Among 9 films with (110) faces, we look for one whose ionisation energy equals 5.41 eV to within 0.05 eV. The ionisation energy is calculated with PBE in GPAW, one candidate after another. The geometries entering these calculations come from a prior relaxation with PBEsol.

The following table summarises the band gap for all candidates, as obtained in earlier calculations.

\begin{tabular}{lrrr}
\hline
candidate & crystal structure & film & band gap (eV) \\
\hline
NaBr(110) & rock salt & 8.4 Å & 3.72 \\
MgCdSe2(110) & I-42d & 12.7 Å & 1.93 \\
AlSb(110) & zinc blende & 10.9 Å & 0.50 \\
Si2N2O(110) & Cmc2\_1 & 9.4 Å & 3.71 \\
CdS(110) & zinc blende & 10.3 Å & 1.60 \\
BeTe(110) & zinc blende & 6.0 Å & 1.11 \\
BP(110) & – & 10 Å, P at the surface & 0.51 \\
GaN(110) & zinc blende & 14.6 Å & 1.68 \\
SnO2(110) & I4\_1/amd & 7.1 Å & 1.61 \\
\hline
\end{tabular}

Since earlier results for films with (110) faces mostly pair a larger band gap with a higher ionisation energy, we can use the band gap to steer the search among these candidates. Our first choice is AlSb(110), for which we obtain 4.84 eV. As the last result is too low, we pick SnO2(110), whose band gap of 1.61 eV is larger, and find 6.52 eV. A straight line through the last two results puts the target at a band gap of about 0.88 eV. Of the crystals left, BeTe(110) comes nearest, with 1.11 eV, and it gives 5.40 eV. The result lies close enough to the target of 5.41 eV, and this crystal is therefore the one sought.